**Finding the strain along [11-20] under uniaxial stress that gives SiC (P6_3mc) a wanted density**

For SiC (P6_3mc), the density is to be brought to 3.262 g/cm³, within 0.004 g/cm³, by choosing the strain along [11-20] under uniaxial stress. Calculations with PBEsol in VASP 6.6.1 at different settings settle the question. Calculations are available only at -2, -1, 0, +1 and +2 %, so the answer has to be chosen from among these settings.

We begin at 0 % and obtain 3.216 g/cm³. We know that stretching a crystal usually lowers its density. With the value so far too low, this tells us to continue with −1 %, and that run yields 3.239 g/cm³. Drawing a straight line through the last two results, we expect the target near −2.0 %. We therefore run at −2 %, the closest available setting, and obtain 3.263 g/cm³. Since this lies within the tolerance of the target value, we stop here, having made three runs in total.